### SiGe (P-3m1): control of the density by variation of the strain along [0001] under uniaxial stress

The strain along [0001] under uniaxial stress at which the density of SiGe (P-3m1) reaches 4.151 g/cm³, within 0.006 g/cm³, is determined from calculations with LDA in CP2K 2026.2. The settings accessible to the calculations are restricted to -4.5, -3, -1.5 and 0 %.

A first run at 0 % gives 4.065 g/cm³.

Because stretching a crystal usually lowers its density, and the current value is too low, the search was moved to -3 %. There, 4.151 g/cm³ was obtained. This result meets the target within the tolerance. The search was accordingly concluded, two runs having been made in all.